# The biaxial strain in the (001) plane at which Ga3Fe3N4Cl4 (Imm2) attains a chosen density

For Ga3Fe3N4Cl4 (Imm2), we searched for the biaxial strain in the (001) plane that brings the density to 4.642 g/cm³, allowing a deviation of 0.004 g/cm³, using PBEsol as implemented in VASP 6.6.1. Runs are available at 0, +0.8, +1.6 and +2.4 % and at no other settings.

Our first calculation was done at 0 %. It yields 4.731 g/cm³. The value so far is too high. Since stretching a crystal usually lowers its density, the next run moved to +1.6 %, which gave 4.670 g/cm³. Following a straight line through the two most recent runs, we expect the target around +2.33 %. At +2.4 %, the nearest available setting, we obtain 4.644 g/cm³. This is close enough to 4.642 g/cm³ to satisfy the tolerance, and the search stops at this point.